A crystal with a band gap of 2.4 eV, to within 0.2 eV, is to be found among 10 crystals of space group Cm. Each candidate is calculated in turn with PBE0 in VASP. Relaxation of the crystal structures had been carried out with PBE in advance. The candidates are listed below together with their known mean atomic mass.

| candidate | mean atomic mass (u) |
|---|---|
| Al3SbAs2 | 58.8 |
| Zn3Hg2Te2Se2S | 104.3 |
| LiZrTiBiO6 | 45.1 |
| Si3Ge | 39.2 |
| Cs4Sb3As3 | 112.2 |
| Al2GaInAsP3 | 50.8 |
| Hg6Se5S | 135.9 |
| Pb6Se5S | 139.2 |
| NaZrTiBiO6 | 46.7 |
| MnCdS2 | 57.9 |

Earlier results for crystals of space group Cm show that those with a higher mean atomic mass mostly have a smaller band gap. This was used to guide the choice of candidates.

1. Zn3Hg2Te2Se2S is calculated first. A band gap of 0.6 eV is obtained.
2. With the result too low, Al3SbAs2 is taken next, as its mean atomic mass of 58.8 u is lower. It gives 2.1 eV.
3. A straight line through the last two results puts the target at a mean atomic mass of about 49.7 u. Of the remaining candidates, Al2GaInAsP3 comes closest with 50.8 u, and it gives 2.5 eV.

The target 2.4 eV is thereby met, so this crystal was taken as the one looked for.